This search looks for the strain along [0001] under uniaxial stress that brings the density of GaAlAs2 (R3m) to 4.49 g/cm³, with a tolerance of 0.01 g/cm³, using PBEsol calculations run in VASP. We were able to run the calculations at 0, +1.2, +2.4 and +3.6 %, and at no other settings.

A first calculation at +3.6 % gives a value of 4.39 g/cm³. Because stretching a crystal usually lowers its density, a result that is too low tells us which side of the range to try next. We therefore choose +2.4 % and obtain 4.42 g/cm³. Drawing a straight line through the two most recent points gives roughly −0.4 % for the target. The closest setting we can use is 0 %, and it yields 4.49 g/cm³. This is within the tolerance, and the search ends with three runs in total.

For reference, every run from the preceding steps is collected here in chronological order.

```
strain (%)	density (g/cm³)
3.6	4.39
2.4	4.42
0	4.49
```